This search looks for the share of S replaced by Te that gives Mg2ZnHgS4 (I-42m) a lattice parameter a of 6.0628 Å, with a tolerance of 0.0400 Å. All runs use PBEsol in the unnamed code. The available settings are limited to 0, 25, 50, 75 and 100 %.

Starting at 75 % gives a value of 6.1967 Å. The value is above the target. To find the direction, a second run is made at 50 %, giving 6.0411 Å. At 50 %, the value 6.0411 Å lies within the tolerance, and the search ends after two runs.